Calculations with PET-OMAD-S in UPET 0.3.1 determine at which pressure the volume per atom of TaNb3N4 (P3m1) comes to 10.503 Å³ within 0.010 Å³. The available settings are limited to 0, 3, 6 and 9 GPa.

At 0 GPa, the first calculation yields 10.610 Å³. So far the result is too high. From physics, pressure lowers the volume per atom. This points to 6 GPa, and the run gives 10.409 Å³.

A straight line through the last two runs reaches the target at about 3.2 GPa. The nearest available setting is 3 GPa, which gives 10.507 Å³. The search therefore ends after three runs, since the result falls within the tolerance.